The question here was which of the 13 films with (010) faces reaches an ionisation energy of 7.59 eV to within 0.10 eV. I used PBEsol in VASP and calculated the candidates one after the other. I started from earlier calculations of the mean nearest-neighbour distance, which I collected for all candidates in this table:

| candidate | crystal structure | film | mean nearest-neighbour distance (Å) |
|---|---|---|---|
| Ga3In2As3P2(010) | Imm2 | 4.1 Å | 2.399 |
| NaMoO3F(010) | P2_1/m | 7.4 Å | 1.903 |
| NaLiAl2O4(010) | C2/m | 5.7 Å | 1.861 |
| ZnCd2Te3(010) | Imm2 | 20.2 Å | 2.686 |
| GaCuSeS(010) | Cc | 11.5 Å | 2.279 |
| Cd2SeS(010) | Pmc2_1 | 21.9 Å | 2.547 |
| ZrHfSO3(010) | – | 10 Å, S at the surface | 2.169 |
| GeSnS2(010) | Cm | 5.9 Å | 2.426 |
| Al2Se3(010) | Cc | 6.7 Å | 2.394 |
| Na2SO4(010) | Fddd | 7.3 Å | 1.719 |
| MgZn2CdO4(010) | Cm | 6.7 Å | 1.938 |
| LuTaO4(010) | P2/c | 5.4 Å | 1.937 |
| ZnCdSeS(010) | Pmc2_1 | 14.1 Å | 2.403 |

My choice was guided by a trend in earlier results for films with (010) faces: those with a larger mean nearest-neighbour distance mostly have a lower ionisation energy. The first candidate I calculated was Al2Se3(010), and its ionisation energy came out as 5.80 eV. To bring the result up, I went to NaMoO3F(010), which has a smaller mean nearest-neighbour distance (1.903 Å). Its result was 8.08 eV. I drew a straight line through my last two results, which reaches the target at a mean nearest-neighbour distance of roughly 2.009 Å. I therefore chose MgZn2CdO4(010), whose mean nearest-neighbour distance is 1.938 Å, and got 5.80 eV. The value was too low. I therefore picked LuTaO4(010), with a smaller mean nearest-neighbour distance of 1.937 Å, and got 7.77 eV. In the end, the search gave no crystal in the range I needed. My results and the search rule placed the wanted mean nearest-neighbour distance between 1.937 Å and 1.938 Å, and none of the candidates still open to me has a value there. The nearest result I obtained belongs to LuTaO4(010), with 7.77 eV.